We search for the share of Mg replaced by Zn that brings the mean nearest-neighbour distance of Mg3As2P4 (P-43m) to 2.484 Å within 0.003 Å, using r2SCAN in VASP 6.6.1. The available runs cover 0, 33.3, 66.7 and 100 % and no settings in between.

Starting at 66.7 %, the result is 2.472 Å.

Too low. Since one point does not fix the direction, a second run at 100 % follows and yields 2.457 Å.

A straight line through the last two runs reaches the target at about 40 %. The nearest available setting is 33.3 %, which gives 2.485 Å.

This is close enough to 2.484 Å to meet the tolerance, so no further runs follow.